We searched 16 crystals of space group Pmn2_1 for one with a mean nearest-neighbour distance of 2.504 Å, within 0.030 Å. Each candidate was calculated in turn with PBEsol in GPAW.

Below, the candidates are listed with their known mean atomic mass.

```
candidate  mean atomic mass (u)
ScNbO4                    33.64
TiNiSiGe                  51.82
Zr2SiAs                   71.36
NbAlO4                    30.65
YNbO4                     40.97
CoPdB2                    46.74
ZrPtSi2                   85.62
TiPdGe2                   74.89
CoIrSiGe                  87.97
NbWTe4                   131.19
Ge2SnPb                  117.79
Si2GeC                    35.20
ZnGeN2                    41.51
AlSbAsP                   63.66
Pt4Si3Ge                 117.15
MoSnS5                    53.57
```

We guided the choice by a trend seen in earlier results for crystals of space group Pmn2_1. Those with a higher mean atomic mass mostly show a larger mean nearest-neighbour distance. The first candidate is MoSnS5. Its mean nearest-neighbour distance is 2.251 Å. To raise the result, we chose TiPdGe2, whose mean atomic mass is higher (74.89 u). This gives 2.569 Å. A linear estimate places the target near a mean atomic mass of 70.53 u. The closest remaining candidate is Zr2SiAs, with 71.36 u, which gives 2.657 Å. For Zr2SiAs, the value went the wrong way. The mean atomic mass alone does not decide the result. To lower the result, we chose AlSbAsP, whose mean atomic mass is lower (63.66 u). This gives 2.484 Å. Its value matches 2.504 Å within the tolerance, so this crystal is the one we looked for.